Among 9 crystals that contain tin, the one with a refractive index at 589 nm of 4.5, within 0.1, was sought. The refractive index at 589 nm was calculated for one candidate at a time with PBEsol in GPAW 26.7.0.

For each candidate, the minimum direct gap is known from previous calculations and is shown in the table below.

```
candidate,structure,minimum direct gap (eV)
ScTaSn2O6,Fm-3m,1.77
TiSnBr6,Fm-3m,1.26
ZnSnP2,I-42d,0.81
GeSnO4,I-4,2.99
TiSnF6,Fm-3m,2.50
ZrSnPb2O6,P4/mmm,2.35
HfSnPb2O6,P4/mmm,2.41
TiSnCl6,Fm-3m,1.46
MgSn2SeS2,I4/mmm,0.28
```

Among crystals that contain tin, a larger minimum direct gap has been found in earlier results to go mostly with a lower refractive index at 589 nm, and the choice of candidates was guided accordingly.

The calculation for TiSnF6, taken first, gave 1.8. As the value fell short of the target, MgSn2SeS2, whose minimum direct gap is smaller at 0.28 eV, was calculated next and gave 4.7. Too high a result led to the choice of a crystal with a larger minimum direct gap, namely ZnSnP2 (0.81 eV), which yielded 4.4. With this, the sought crystal was found after three runs in total.